Finding the pressure that gives C (P6_3/mmc) the density we want

Our goal here is a density of 2.286 g/cm³ for C (P6_3/mmc), within 0.010 g/cm³. We vary the pressure and calculate each setting with rev-vdW-DF2 in VASP. We can only run calculations at 0, 2, 4 and 8 GPa, so those are the settings we have to work with.

We start at 4 GPa and get 2.465 g/cm³. Right now we are too high. Here the physics helps: pressure raises the density. That points us to 0 GPa, which gives 2.290 g/cm³. With 2.290 g/cm³ at 0 GPa, we meet the target of 2.286 g/cm³ and stop.